The task is to find the biaxial strain in the (001) plane at which NiCu2 (I4/mmm) has a minimum optical phonon frequency of 160.2 cm⁻¹, to within 0.4 cm⁻¹. The calculations use PBE in VASP. The data set covers the settings -0.8, 0, +0.8 and +1.6 % and no others.

The search starts at 0 %, and the value there is 154.6 cm⁻¹. That lies too low. To learn which way the value moves, a second run is made at +1.6 %. It gives 160.2 cm⁻¹. This is within the tolerance, so the search ends here.